The biaxial strain in the (0001) plane at which the volume per atom of Ge4SnC3 (P3m1) reaches 16.25 Å³, within 0.02 Å³, was determined by calculations with GFN1-xTB in tblite. The answer has to be looked for among 0, +0.5, +1 and +1.5 %, since runs are possible at these settings only.

A value of 15.99 Å³ was obtained from the first run, at 0 %. So far the value is too low. The next setting, +0.5 %, was picked on the side indicated by the fact that stretching a crystal usually gives it more volume, and it gave 16.11 Å³.

A straight line through the last two results gives about +1.08 % for the target. The nearest available setting is +1 %, which gave 16.24 Å³. This lies within the tolerance, and the search was stopped after three runs.